This search looked for the strain along [0001] under uniaxial stress that gave SiO2 (P3_221) a minimum direct gap of 5.939 eV, within 0.007 eV. The minimum direct gap was calculated with PBE, using VASP 6.6.1. For this question, the available settings were 0, +1, +2 and +3 %, and each run used one of these values.

The first setting tried was 0 %, and the result was 5.968 eV. Since the first run had been at the end of the available settings and its value was too high, the remaining candidates all lay on one side. Running +2 % next gave 5.913 eV. The last two runs, joined by a straight line, pointed to about +1.1 %. Since the nearest available setting was +1 %, the run was made there. It gave 5.943 eV. As this was close enough to 5.939 eV, the search was finished.